Among 11 crystals that contain aluminium, a crystal is sought whose minimum direct gap equals 3.6 eV, within 0.2 eV. Each candidate is calculated in turn with mBJ in VASP 6.6.1. The crystal structures were relaxed beforehand with LDA. Each candidate's mean atomic mass, known beforehand, is given in the following table.

| candidate | structure | mean atomic mass (u) |
|---|---|---|
| Al5GaN6 | P31m | 24 |
| LiAlS2 | R-3m | 25 |
| Zn2Al3GaO8 | Cm | 29 |
| Al2O3 | R3m | 20 |
| Ca2TaAlO6 | P4/mmm | 38 |
| Al2O3 | C2/m | 20 |
| TaAlPb2O6 | P4/mmm | 72 |
| AlP | wurtzite | 29 |
| LiAlSe2 | R-3m | 48 |
| Al5InN6 | P3m1 | 28 |
| AlSb | wurtzite | 74 |

Among crystals that contain aluminium, a higher mean atomic mass has mostly gone with a smaller minimum direct gap in earlier results. The choice of candidate follows this.

As a starting point, Zn2Al3GaO8 is calculated, giving a minimum direct gap of 4.0 eV.

Since the result exceeds the target, the next candidate is Ca2TaAlO6, with a higher mean atomic mass of 38 u. Its result is 3.6 eV.

In total two runs were needed to find the crystal that was looked for.